Target: a mean nearest-neighbour distance of 2.465 Å for Ga2SeS (single layer), within 0.003 Å. Setting: share of Se replaced by Te. Method: PET-OMAD-S in UPET 0.3.1. Calculations are available only at 0, 33.3, 66.7 and 100 %.

The first run, at 0 %, gives 2.396 Å. The search began at an end of the available settings. That result falls short of the target. The next candidate is 33.3 %, on the only side left. It yields 2.417 Å. The value moved the right way but not far enough. Going on to 66.7 % gives 2.438 Å. Still short of the target. A run further on, at 100 %, yields 2.465 Å. The target is reached within the tolerance. In total, four runs were made.